The biaxial strain in the (0001) plane at which the strain normal to the plane of HfSeS (P3m1) reaches 0.30 %, within 0.04 %, is determined from PBE+D3(BJ) calculations performed with GPAW. Only the settings -1, -0.5, +0.5 and +1 % were accessible to the calculations.

At +0.5 %, a value of −0.20 % is obtained.

Because a crystal that is stretched in a plane usually gets thinner across it and the current value was too low, −1 % was chosen for the next run, giving 0.38 %.

As the target falls between the values obtained at −1 % and +0.5 %, the setting −0.5 % is examined, giving 0.20 %.

No setting meets the tolerance. The neighbouring settings −1 % and −0.5 % give results either side of the target of 0.30 %, but neither lies close enough. The nearer is −1 %, with 0.38 %, and a straight line between the two results reaches 0.30 % at about −0.78 %.

The calculations described above are collected below, ordered as they were performed.

| strain (%) | normal strain (%) |
|---|---|
| 0.5 | −0.20 |
| −1 | 0.38 |
| −0.5 | 0.20 |